**Looking among films that contain selenium for a given electron affinity**

The question is which of 10 films that contain selenium has an electron affinity of 3.94 eV, within 0.03 eV. We calculate the electron affinity one candidate at a time, with PBE in GPAW. The structures used here were not relaxed with the same method. They had been relaxed earlier with PBEsol. The following table lists the band gap for each candidate, taken from earlier calculations.

```
candidate           crystal structure                     film  band gap (eV)
Al5InSeC3S2(10-10)                  –  10 Å, In at the surface          0.905
Hg3SeS2(100)                    I-4m2                    4.2 Å          1.300
MgHgTeSe(11-20)                  P3m1                    8.9 Å          1.368
SnPbTeSe(11-20)                   R3m                    6.6 Å          0.363
Bi2SeO2(101)                   I4/mmm                    3.7 Å          1.612
Hg5Te3Se2(110)                      –  12 Å, Se at the surface          0.294
Zn2SeS(11-20)                     R3m                    7.8 Å          2.283
Zn5SeS4(010)                       Cm                    7.7 Å          2.451
Sn2TeSe(11-20)                   R-3m                    8.6 Å          0.557
PbSe(001)                   rock salt                   15.2 Å          0.663
```

In earlier results for films that contain selenium, the band gap and the electron affinity mostly move in opposite directions: a larger band gap tends to come with a smaller electron affinity. This informs which candidate we take. The search begins with Al5InSeC3S2(10-10), whose electron affinity turns out to be 3.53 eV. The result falls short of the target. Next comes Hg5Te3Se2(110), with a smaller band gap of 0.294 eV, and it gives 4.73 eV. If we draw a straight line through the last two results, the target falls at a band gap of roughly 0.696 eV. The closest candidate left is PbSe(001), at 0.663 eV, which yields 3.57 eV. From a linear estimate based on the last two results, the target lies at a band gap of about 0.545 eV. The nearest remaining candidate, Sn2TeSe(11-20) with 0.557 eV, gives 3.93 eV. With this crystal the target of 3.94 eV is met, and the search ends after four runs.